Among 10 crystals of four elements, we look for one with an effective hole mass within 0.050 mₑ of 1.274 mₑ. Calculations with r2SCAN in GPAW are run for one candidate at a time. From earlier calculations we know the minimum direct gap of each candidate. These values are collected below.

| candidate | structure | minimum direct gap (eV) |
|---|---|---|
| MgCdSn2O6 | R3 | 2.6 |
| Cd4TeSeS2 | Amm2 | 0.7 |
| Sc2AlIn3N6 | Amm2 | 2.0 |
| Al2GaBN4 | Pmm2 | 3.6 |
| In5PS4Cl2 | Amm2 | 1.1 |
| Tl2AgBiCl6 | Fm-3m | 2.5 |
| YScAlN3 | Cm | 1.3 |
| RbMgScN2 | P-4m2 | 2.6 |
| Zn2Ge2AsP3 | C2 | 1.5 |
| Lu2YScO6 | R3 | 4.7 |

In crystals of four elements, as earlier results show, the effective hole mass is mostly larger where the minimum direct gap is larger. This points to which candidate to take.

We begin with Zn2Ge2AsP3. Its effective hole mass comes out as 0.210 mₑ. Since the value is too low, we choose Al2GaBN4, whose minimum direct gap is larger, at 3.6 eV. Its result is 0.713 mₑ. To bring the value up, we pick a crystal whose minimum direct gap is larger: Lu2YScO6, at 4.7 eV. The result is 1.262 mₑ. Its value matches the target of 1.274 mₑ within the tolerance, and the search stops after three runs.